For Se2C (rutile), the question is which pressure gives a lattice parameter c of 5.589 Å, to within 0.020 Å. It is answered with r2SCAN+rVV10 calculations in the unnamed code. The choice of setting is confined to 0, 1.5, 3, 4.5 and 6 GPa.

Starting at 0 GPa gives 5.845 Å. Current value: too high. As pressure usually shortens the lattice parameters, the search turns to 1.5 GPa, which returns 5.758 Å. From the last two runs, a linear estimate places the target at roughly 4.4 GPa. The run at 4.5 GPa, the nearest setting, yields 5.547 Å. Since the results at 1.5 GPa and 4.5 GPa bracket the target, 3 GPa is tried next and gives 5.644 Å. The target of 5.589 Å sits between the results for 3 GPa and 4.5 GPa, two neighbouring settings, and neither is close enough. 4.5 GPa gives the nearer value, 5.547 Å. A linear fit between the two suggests about 3.9 GPa.